Screening crystals of two elements for a given mean nearest-neighbour distance

This section identifies which of 13 crystals of two elements reaches a mean nearest-neighbour distance of 2.5259 Å to within 0.0400 Å. Each candidate is calculated in turn with TM in VASP.

The candidates and their known mean atomic mass are as follows.

```
candidate    structure  mean atomic mass (u)
PtAs         NiAs type                 135.0
ZnTe         rock salt                  96.5
CuRh2           I4/mmm                  89.8
CoNi         CsCl type                  58.8
NiMo3            Pm-3n                  86.6
Cd7Pd3           Im-3m                 110.6
Ga2O3             R-3c                  37.5
BP           NiAs type                  20.9
CdO          rock salt                  64.2
MnSn2           P4/mmm                  97.5
BN         zinc blende                  12.4
TaCo2      cubic Laves                  99.6
SiC           wurtzite                  20.0
```

Earlier results for crystals of two elements show that those with a higher mean atomic mass mostly have a larger mean nearest-neighbour distance. This guides the choice of candidates. We start with ZnTe, which gives 2.8257 Å. To lower the result, we select CdO, with a lower mean atomic mass of 64.2 u. Its value is 2.3618 Å. Linear estimation from the last two results points to a mean atomic mass of about 75.6 u. We take NiMo3, whose mean atomic mass of 86.6 u is the closest available, and obtain 2.4983 Å. This matches the target of 2.5259 Å, so the search ends with this crystal.